### Which biaxial strain in its plane brings WS2 (single layer) to the wanted electron affinity?

We look for the biaxial strain in its plane at which the electron affinity of WS2 (single layer) reaches 3.882 eV, within 0.020 eV, and answer this with r2SCAN calculations in VASP 6.6.1. At present the workflow accepts just the settings -1, -0.5, 0, +0.5 and +1 %.

Our first run uses 0 % and returns 3.985 eV. We are above the target, but one result cannot show the direction. A second run at -0.5 % gives 3.890 eV. The result matches 3.882 eV within the tolerance, and the search stops after two runs.